### Which biaxial strain in the (001) plane gives NaAlSi2O6 (C2/c) the strain normal to the plane we want?

Calculations with r2SCAN, run in VASP, are used here to find the biaxial strain in the (001) plane that brings the strain normal to the plane of NaAlSi2O6 (C2/c) to 0.734 % within 0.070 %. The search is confined to -1.5, -0.75, +0.75 and +1.5 %, as these are the only settings at which runs can be made.

At +0.75 %, the starting point, the result is −0.363 %. The result so far is too low, and physics points the way: a crystal that is stretched in a plane usually gets thinner across it. Moving accordingly to −1.5 % gives 0.750 %. This lands close enough to the target of 0.734 %, and the search stops there. For exactly 0.734 %, interpolation between the runs gives a setting of about −1.468 %.